We look for a crystal with a band gap of 2.7 eV, give or take 0.1 eV, among 10 crystals of 5 elements. The band gap is computed for one candidate after another, with PBE in CP2K. All calculations start from structures relaxed with PBEsol.

The table below lists the mean atomic mass of each candidate, which is already known.

| candidate | mean atomic mass (u) |
|---|---|
| Mg2ZnCdW4O16 (C2) | 50.74 |
| Li4CuAgAu2O4 (Fmm2) | 54.76 |
| HfSi2GePb2N8 (Cm) | 59.55 |
| HfTiSnPbO6 (F-43m) | 64.83 |
| Lu4ScAl2GaO12 (R3) | 53.03 |
| CaH2CClO3 (C2/m) | 17.19 |
| SrTiSnPbO6 (P4mm) | 55.74 |
| Ni2Pd2Ir4Si5Ge3 (Pm) | 91.09 |
| LiHfTiBiO6 (R3) | 53.83 |
| BaSrZrTiO6 (P4/n) | 46.00 |

Among crystals of 5 elements, a higher mean atomic mass has mostly gone with a smaller band gap in earlier results. We use that to guide the choice.

The search begins with Lu4ScAl2GaO12. Its band gap is 3.7 eV. Being too high, this points towards a higher mean atomic mass. The candidate HfTiSnPbO6, with a mean atomic mass of 64.83 u, gives 2.1 eV. A linear estimate based on the last two results gives a mean atomic mass of roughly 60.41 u. Among those left, HfSi2GePb2N8 is closest at 59.55 u. Its result is 0.1 eV. This time the rule of thumb did not hold: HfSi2GePb2N8 took us further from the target. So the mean atomic mass is not all that matters here. The search goes on. We are below the target and move to LiHfTiBiO6, whose mean atomic mass of 53.83 u is lower. This gives 2.7 eV. With that, the crystal we were after is found, after four runs.